# Finding a crystal of the required ionisation energy among films that contain tellurium

Which of these 10 films that contain tellurium comes to an ionisation energy of 5.407 eV within 0.030 eV? Candidates are taken one at a time, with PBEsol calculations in the unnamed plane-wave code.

Earlier calculations give the following values of band gap for the candidates.

<table>
<tr><th>candidate</th><th>crystal structure</th><th>film</th><th>band gap (eV)</th></tr>
<tr><td>MgZn2Te3(100)</td><td>Imm2</td><td>8.7 Å</td><td>2.074</td></tr>
<tr><td>CdHg4Te4Se(11-20)</td><td>R3m</td><td>9.1 Å</td><td>0.713</td></tr>
<tr><td>CdHgTeSe(11-20)</td><td>R3m</td><td>8.9 Å</td><td>0.813</td></tr>
<tr><td>ZnCd2Te3(100)</td><td>Imm2</td><td>6.7 Å</td><td>1.588</td></tr>
<tr><td>Pb5Te3Se2(11-20)</td><td>R-3m</td><td>8.9 Å</td><td>0.840</td></tr>
<tr><td>Nb2Te3(010)</td><td>C2/m</td><td>3.6 Å</td><td>0.156</td></tr>
<tr><td>Cd4HgTe4Se(100)</td><td>Imm2</td><td>9.1 Å</td><td>1.217</td></tr>
<tr><td>Ge3SnTe2Se2(010)</td><td>Cm</td><td>10.3 Å</td><td>0.497</td></tr>
<tr><td>Ge2BiSbTe5(010)</td><td>Cm</td><td>6.1 Å</td><td>0.670</td></tr>
<tr><td>CdHgTeS(11-20)</td><td>R3m</td><td>8.7 Å</td><td>0.917</td></tr>
</table>

Among films that contain tellurium, a larger band gap has mostly gone with a higher ionisation energy in earlier results. The search uses this as a guide. First up is Cd4HgTe4Se(100), which gives 5.289 eV. As the result is below the target, the next candidate should have a larger band gap. ZnCd2Te3(100), at 1.588 eV, comes out at 5.234 eV. ZnCd2Te3(100) went the wrong way, contrary to the rule of thumb. Clearly band gap does not settle the matter on its own, and we carry on. As the result is below the target, the next candidate should have a larger band gap. MgZn2Te3(100), at 2.074 eV, comes out at 5.419 eV. That is the one. Three runs in all.